## Tuning the band gap of MgO (rock salt) by thickness of a film with (001) faces

Which thickness of a film with (001) faces gives MgO (rock salt) a band gap of 3.66 eV, within 0.01 eV? Runs with PBEsol in Quantum ESPRESSO settle it. No setting other than 6.3, 8.4, 10.5 and 12.6 Å can be run.

Starting point: 8.4 Å, giving 3.61 eV. The value is too low, and with only one run the direction is open, so a second run is made at 12.6 Å. Result: 3.69 eV. The results at 8.4 Å and 12.6 Å lie on either side of the target. The intermediate setting 10.5 Å gives 3.66 eV. The result is close enough to 3.66 eV, and the search ends here.